For InTe (rock salt), the Fermi velocity depends on the pressure. The aim is a Fermi velocity of 9.91 ×10⁵ m/s, within 0.03 ×10⁵ m/s. We calculate it with r2SCAN in GPAW 26.7.0. Runs are possible at 0, 0.5, 1 and 2 GPa, and at no other setting.

The search starts at 0 GPa, which gives 9.63 ×10⁵ m/s. The value from the first run is too low. That run used the outermost setting, so nothing lies further in that direction. We therefore turn to 1 GPa, and obtain 9.90 ×10⁵ m/s. That value falls within the tolerance, and the search stops here.